### Finding the pressure that sets the maximum atomic spin moment of BiFeO3 (R3c)

This search looks for the pressure at which BiFeO3 (R3c) has a maximum atomic spin moment of 3.318 μB, within 0.008 μB. Each run uses PBEsol in the unnamed plane-wave code. Runs are available only at 0, 2.5, 5, 7.5 and 10 GPa.

At 2.5 GPa, the first run gives 3.355 μB.

This is too high. One run does not show which way to go, so a second run is made at 7.5 GPa. It gives 3.279 μB.

From a straight line through the last two runs, the target lies at about 4.9 GPa. At 5 GPa, the nearest setting, the result is 3.319 μB.

The value 3.319 μB at 5 GPa lies within the tolerance. The target of 3.318 μB is reached.